# Matching a required lattice parameter a of ZnS (zinc blende) through the share of S replaced by Te

Using PBEsol in VASP, we searched for the share of S replaced by Te at which the lattice parameter a of ZnS (zinc blende) came to 5.535 Å, within 0.040 Å. For this question, the available settings were 0, 25, 50, 75 and 100 %, and each run used one of these values.

At 50 %, the first calculation gave 5.717 Å. The value was above the target. Since one run could not show the direction, a second run was made at 100 %, which gave 6.068 Å. A straight line through the last two runs reached the target at about 24 %. The nearest available setting was 25 %, which gave 5.541 Å. This was within the tolerance of the target, so the search ended.